Candidates: 11 silicon-doped crystals. Wanted: a substitution energy of −2.10 eV, tolerance 0.10 eV. The substitution energy is computed candidate by candidate with PET-MAD-S 1.6 in UPET 0.3.1.

For each candidate, the change in volume per atom is already known from earlier calculations. The values are:

| candidate | crystal structure | defect | change in volume (%) |
|---|---|---|---|
| Ga2SbAs | R3m | Si-doped, cell of 28 atoms | −0.615 |
| Mg2AsCl | P3m1 | Si-doped, −1.2% biaxial strain in the (0001) plane, cell of 36 atoms | 0.624 |
| AlIn5Sb4As2 | P3m1 | Si-doped, cell of 48 atoms | −1.064 |
| Mo | bcc | Si-doped, cell of 32 atoms | −1.127 |
| Ga3AsP2 | Cmc2_1 | Si-doped, cell of 24 atoms | −0.707 |
| Ga3AlAs4 | Pmm2 | Si-doped, cell of 32 atoms | −0.312 |
| Ag3AsS4 | P-43m | Si-doped, cell of 32 atoms | −1.262 |
| Pd2Ge | P-62m | Si-doped, cell of 27 atoms | −0.551 |
| Cu3AsS4 | P-43m | Si-doped, cell of 32 atoms | −1.306 |
| PdIrGe | P-62m | Si-doped, cell of 27 atoms | −0.635 |
| GaAl3As4 | Pm | Si-doped, cell of 32 atoms | −0.403 |

Among silicon-doped crystals, a larger change in volume per atom mostly goes with a higher substitution energy. This is known from earlier results. The search uses it to pick candidates.

Si-doped Ga2SbAs is calculated first. It gives 0.94 eV. Too high. So the next pick has a smaller change in volume per atom. Si-doped Cu3AsS4, with −1.306 %, gives −2.13 eV. This crystal fits. The search is complete after two runs.